## Finding the biaxial strain in its plane that gives Sb2Te2S (single layer) a chosen film height

This section describes a search for the biaxial strain in its plane that brings the film height of Sb2Te2S (single layer) to 6.98 Å, within a tolerance of 0.01 Å. All runs used SevenNet-l3i5 in SevenNet. Only the settings 0, +0.75, +1.5 and +2.25 % are accessible in these calculations.

Starting at 0 %, we obtain 7.17 Å. Because the first run was made at an extreme setting and its value came out too high, the search can move in one direction only. With +0.75 %, the result is 7.11 Å.

The linear estimate based on the last two runs is about +2.38 %. At +2.25 %, the nearest setting available, the result is 6.98 Å. With this, the target of 6.98 Å is met within the tolerance, and the search is finished after three runs.

The following table gives the complete list of runs, kept in the order in which they were done.

\begin{tabular}{lr}
\hline
strain (\%) & height (Å) \\
\hline
0 & 7.17 \\
0.75 & 7.11 \\
2.25 & 6.98 \\
\hline
\end{tabular}